Sought: a crystal among 10 point defects in crystals that contain cadmium whose defect formation energy is 3.8 eV, within 0.2 eV. The defect formation energy is obtained with MACE-MPA-0 in MACE, for one candidate at a time. Values of the outward shift of the neighbours from earlier calculations are given below for all candidates.

```
candidate	crystal structure	defect	mean outward shift of neighbours (Å)
ZnCdSiO4	I2_12_12_1	O vacancy (site 1 of 2), cell of 27 atoms	-0.06
ZnCd3Se4	P-43m	Se vacancy, cell of 31 atoms	-0.33
Zn2CdO3	P6_3mc	O vacancy (next to 3 Cd and 1 Zn), cell of 47 atoms	-0.17
Cd3Hg2S5	R3m	S-on-Hg antisite (site 1 of 2), cell of 30 atoms	-0.01
Sr2Cd5Pt5	Amm2	Cd vacancy (next to 2 Cd and 6 Pt), cell of 35 atoms	-0.08
La2CdNiSb4	P-4m2	Ni-on-Sb antisite (site 2 of 3), cell of 32 atoms	-0.18
Mg5CdO6	C2/m	Mg vacancy (site 2 of 3), cell of 23 atoms	0.16
ZnCdO2	P3m1	Cd vacancy, cell of 35 atoms	0.09
Al2Cd3SnO8	Cm	Al vacancy (site 2 of 2), cell of 27 atoms	0.25
Cd5Te4S	R3m	Cd vacancy (site 4 of 5), cell of 29 atoms	-0.24
```

In the earlier results for point defects in crystals that contain cadmium, the defect formation energy was mostly higher for crystals whose outward shift of the neighbours is larger. This trend guided the order in which candidates were examined.

1. The Se vacancy in ZnCd3Se4 is calculated first. A defect formation energy of 2.6 eV is obtained.
2. With the result too low, the Cd vacancy in Cd5Te4S is taken next, as its outward shift of the neighbours of −0.24 Å is larger. It gives 1.8 eV.
3. Contrary to the rule of thumb, the Cd vacancy in Cd5Te4S lies further from the target. The outward shift of the neighbours alone therefore does not decide the result, and the search goes on. A crystal with a larger outward shift of the neighbours is required, as the last value is too low. The Cd vacancy in Sr2Cd5Pt5, whose outward shift of the neighbours is −0.08 Å, yields 0.9 eV.
4. Against expectation, the Cd vacancy in Sr2Cd5Pt5 gives a value further from the target. The outward shift of the neighbours thus does not account for everything, and further candidates are calculated. Since the value is too low, a candidate with a larger outward shift of the neighbours is chosen. The Cd vacancy in ZnCdO2 (0.09 Å) gives 3.9 eV.

The target of 3.8 eV is matched within the tolerance by this crystal, and the search was closed after four runs.